Finding the thickness of a film with (11-20) faces that gives AlH3 (R-3c) a chosen band gap

For AlH3 (R-3c), the band gap should reach 4.79 eV, within 0.07 eV. The task is to find the thickness of a film with (11-20) faces at which this happens. Each run is a PBE0@PBE calculation in GPAW. These calculations start from structures that had already been relaxed with PBE. We were limited to runs at 4.5, 6.7, 9 and 11.2 Å.

The first run, at 11.2 Å, gives 3.48 eV. The first result, taken at the outermost setting, was under the target. The search can only move one way from there, so 9 Å followed, giving 3.73 eV. The last step went the right way but not far enough. The next run is therefore at 6.7 Å, further on. It gives 4.04 eV. The value moved toward the target, but it did not reach it. So I went further, to 4.5 Å. The result is 4.83 eV. The target of 4.79 eV is met within the tolerance. The search took four runs.